Setting the band gap of Mo4Se7S (P3m1) by adjusting the biaxial strain in the (0001) plane

Using r2SCAN+D3(BJ) in GPAW, we look for the biaxial strain in the (0001) plane that brings the band gap of Mo4Se7S (P3m1) to 0.311 eV, within 0.030 eV. The runs are restricted to -2, -1, 0, +1 and +2 %. No other settings can be used.

A first calculation at 0 % yields 0.665 eV. This is above the target. With only one point, the direction is not yet clear, so we try -1 % next, which gives 0.848 eV. From a straight line through the last two runs, the target should lie near +1.9 %. A run at +2 %, the nearest setting on offer, gives 0.305 eV. That is within the tolerance, and the search is complete.